I looked for a crystal with a band gap of 3.22 eV, within 0.20 eV, among 10 crystals with the wurtzite structure, working through them one at a time with HSE06@PBE in GPAW. The crystal structures themselves had been relaxed beforehand with PBEsol. Below is a table of the candidates with their mean atomic mass, known in advance.

```
candidate  mean atomic mass (u)
AlSb                         74
GaP                          50
CdS                          72
BN                           12
AlN                          20
GaN                          42
ZnSe                         72
AgBr                         94
LiI                          67
BAs                          43
```

Since earlier results for crystals with the wurtzite structure show that a higher mean atomic mass mostly comes with a smaller band gap, I let this guide the choice.

1. For AlSb, the first one I calculated, the result was 1.60 eV.
2. That is too low, so next I took a crystal with a lower mean atomic mass: GaP, whose mean atomic mass is 50 u. It gave 2.16 eV.
3. This was too low, which called for a lower mean atomic mass. I chose GaN at 42 u, and the result was 3.21 eV.

That makes this crystal the one being looked for, and the search stops here.